Calculations with PBE in the unnamed code are used to find the pressure at which the volume per atom of CaGa2 (P6_3/mmc) comes to 21.3 Å³, within 0.1 Å³. Only the settings 0, 0.5, 1 and 2 GPa are available for the runs.

A first run was made at 1 GPa, giving 21.1 Å³.

The result so far is too low. Given that pressure lowers the volume per atom, the appropriate next setting is 0 GPa, and the value obtained with it is 21.6 Å³.

A straight line through the last two runs reaches the target at about 0.60 GPa. The nearest available setting, 0.5 GPa, was run next and gave 21.4 Å³.

This agrees with the target of 21.3 Å³ within the tolerance. The search is therefore completed, after three runs.